This search goes through 10 crystals that contain aluminium looking for a shear modulus of 52.7 GPa, within 5.0 GPa. We run r2SCAN in the unnamed code on one candidate at a time.

From previous calculations we know the volume per atom for every candidate. Here they are:

| candidate | volume per atom (Å³) |
|---|---|
| AlP (NiAs type) | 15.99 |
| Sc2AlN3 (I4/mmm) | 10.49 |
| AlCoCuRu (P4mm) | 12.26 |
| AlIn2AsP2 (Cm) | 24.65 |
| Al2Co (antifluorite) | 14.74 |
| Sc4AlInN6 (Cmmm) | 11.16 |
| Al6SbAsP4 (C222) | 22.24 |
| AlInSbAs (P3m1) | 28.89 |
| Al3AsN2 (I-4m2) | 13.66 |
| AlInAsP (P3m1) | 24.24 |

Previous calculations on crystals that contain aluminium show a pattern: where the volume per atom is larger, the shear modulus is mostly lower. This steers our choice.

Our first calculation, for Sc4AlInN6, gives 151.8 GPa. The result is above the target, so the next pick has a larger volume per atom. That is AlIn2AsP2, with 24.65 Å³, and it gives 37.3 GPa. From the last two points, a straight line suggests a volume per atom of about 22.84 Å³. We picked Al6SbAsP4, the closest remaining candidate at 22.24 Å³, and got 46.3 GPa. That is too low, so we moved to a crystal with a smaller volume per atom: AlP, at 15.99 Å³. It gives 55.5 GPa. This crystal meets the target of 52.7 GPa, which completes the search.